## Adjusting strain along [100] under uniaxial stress to set the uniaxial stress of Cd2Ge2AsP3 (C2)

This search determines the strain along [100] under uniaxial stress that brings the uniaxial stress of Cd2Ge2AsP3 (C2) to −0.7 GPa, within 0.1 GPa. Calculations use SG4 and are performed in VASP 6.6.1. Runs are available only at the following settings: -2, -1, +1 and +2 %.

Starting at +1 %, the result is 0.7 GPa. The current result is too high. It is known that more stretching needs more tensile stress. Accordingly, −2 % is chosen next. Result: −1.4 GPa. A straight line through the two most recent results crosses the target at approximately −1.0 %. Calculated at −1 %: −0.7 GPa. This meets the target within the tolerance, which concludes the search.